Of 11 crystals of three elements, which reaches a minimum direct gap of 1.52 eV (tolerance 0.06 eV)? Each candidate is calculated in turn with LDA in GPAW. The crystal structures were relaxed beforehand with rev-vdW-DF2. Listed below, the mean atomic mass of every candidate, known beforehand.

```
candidate	structure	mean atomic mass (u)
Ge8Se7S	Pm	72.87
GeSnO2	Aem2	55.83
BaSnF4	P4/nmm	55.34
GaInS2	Cm	62.17
WTeSe	P-6m2	130.14
W3MoSe8	P-6m2	106.60
Mo2SeS3	P2_1/m	61.18
SnPbI4	C2/m	138.92
CrWSe4	P-6m2	91.95
Pb4SeS3	Imm2	125.49
GeSnO2	Pnma	55.83
```

For crystals of three elements, mean atomic mass and minimum direct gap have mostly moved in opposite directions in earlier results: a higher mean atomic mass, a smaller minimum direct gap. Candidates are picked accordingly.

For GeSnO2 (Aem2), calculated first, the result is 2.06 eV. A higher mean atomic mass should lower the result. Candidate Ge8Se7S (72.87 u) gives 0.63 eV. A straight line through the last two results puts the target at a mean atomic mass of about 62.26 u. Nearest among those left: GaInS2 (62.17 u), giving 1.61 eV. Search ended without a match after three runs. From the results so far and the search rule, the wanted crystal should have a mean atomic mass between 62.17 u and 72.87 u, but no untried candidate falls in that range. Closest result: GaInS2, at 1.61 eV.